# Finding the biaxial strain in its plane that gives SnTeSe (single layer) a chosen mean nearest-neighbour distance

At which biaxial strain in its plane does the mean nearest-neighbour distance of SnTeSe (single layer) reach 2.7869 Å, within 0.0010 Å? Calculations with LDA in CP2K answer this. Calculations are available only at the following settings: 0, +1, +2 and +3 %.

A first run at +2 % yields 2.8056 Å. The value so far is too high. Since stretching a crystal usually moves its atoms apart, the next setting should lie on the side this indicates, so we try 0 %. It gives 2.7864 Å. The result lies within the tolerance, so no further runs are needed.